The question is which of 11 crystals that contain silicon has a Young's modulus of 296.17 GPa, within 9.00 GPa. We calculate the Young's modulus for one candidate at a time, with PET-OMat-S in UPET 0.3.1. Earlier calculations already give the volume per atom for every candidate. These values are collected in the following table.

```
candidate,volume per atom (Å³)
SrPtSi3 (I4mm),18.83
Co3PtSi8 (Pmmm),13.66
Si9Ge3N16 (P1),11.17
ZrNbNi2Si4 (Pmmm),14.36
CrPt3Si4 (R3),13.85
SiGe2Pb3 (P3m1),32.62
Pt6Si2Ge (P-6),15.19
Mg4HfSi2SnN8 (P1),12.51
V3WSi2C2 (P3m1),11.77
HfNb2Si6 (C222),15.22
PdPtSi (P-62m),14.76
```

To guide the choice, we rely on a trend seen in earlier results for crystals that contain silicon: where the volume per atom is larger, the Young's modulus is mostly lower.

1. The first candidate is ZrNbNi2Si4. Its Young's modulus comes out as 83.26 GPa.
2. The result is below the target. We therefore choose a candidate with a smaller volume per atom, namely V3WSi2C2 (11.77 Å³), and obtain 298.27 GPa.

The search is complete: this is the crystal we were after, found after two runs.